# Setting the isotopically pure lattice thermal conductivity at 300 K of B2SbP (P-4m2) by adjusting the pressure

Here I determine the pressure at which B2SbP (P-4m2) reaches an isotopically pure lattice thermal conductivity at 300 K of 307.47 W/(m K), within 5.00 W/(m K), by calculation with PET-OMat-S in UPET 0.3.1. Only the following settings can be computed: 0, 2, 4, 6 and 8 GPa.

My first calculation is at 2 GPa, and the result is 251.66 W/(m K).

The value is below the target. To learn which direction raises it, I run a second point at 4 GPa and get 279.49 W/(m K).

From the last two points, a straight line gives roughly 6.0 GPa. The closest setting I can use is 6 GPa, and it gives 305.89 W/(m K).

The result lies within the tolerance, and I end the search.

For reference, here are all the runs described above, in the order they were carried out.

```
pressure (GPa)	lattice thermal conductivity at 300 K, single isotopes (W/(m K))
2	251.66
4	279.49
6	305.89
```